The search described here concerns the strain along [111] under uniaxial stress at which the transverse strain of BaTiO3 (cubic perovskite) attains 0.32 %, allowing a deviation of 0.06 %. It relies on calculations with PET-OMAD-S, run in UPET 0.3.1. The set of permitted settings comprises -3, -1.5, +1.5 and +3 % and nothing beyond these.

An initial calculation at -3 % yields 0.66 %. The result so far is too high. The relation that a crystal that is stretched in one direction usually shrinks across it determines the side on which the search continues, and the calculation at -1.5 % yields 0.32 %. The value falls within the accepted tolerance, which brings the search to an end after two runs.